Using VASP with PBEsol, we determine the biaxial strain in the (100) plane at which the density of Ba2ZrTiO6 (P4/mmm) comes to 6.40 g/cm³, allowing a tolerance of 0.01 g/cm³. Runs are limited to -2.4, -1.6, -0.8 and 0 %, and no intermediate settings are available.

Starting at 0 %, we obtain 6.20 g/cm³.

So far the value is too low. It is known that stretching a crystal usually lowers its density. The search therefore moves to −1.6 %, which gives 6.33 g/cm³.

The last two results define a straight line that meets the target at about −2.46 %. At −2.4 %, the nearest setting available, the value is 6.40 g/cm³.

The target value is thus reached within the tolerance, and the search ends at this point.